Pressure as a handle on the density of NiSi (Pnma)

For NiSi (Pnma), we want the pressure that gives a density of 6.17 g/cm³ within 0.02 g/cm³. Calculations with PBE in the unnamed plane-wave code settle this. We can run the calculations at -1, 0, 0.7, 1.5, 3, 5, 7.5 and 10 GPa, and at no other settings.

Our first run is at 0 GPa. It yields 5.89 g/cm³. The current result is too low. We know that pressure raises the density, so we move to 5 GPa, and the value there is 6.06 g/cm³. From the last two runs, a linear estimate places the target at about 8.24 GPa. At 7.5 GPa, the nearest available setting, we obtain 6.14 g/cm³. The step helped but did not go far enough. At 10 GPa, further along, the result is 6.22 g/cm³. No setting meets the target of 6.17 g/cm³. The neighbouring settings 7.5 GPa and 10 GPa give results on either side of it, but neither falls within the tolerance. The closer one is 7.5 GPa, with 6.14 g/cm³. A straight line between the two results reaches the target at about 8.44 GPa.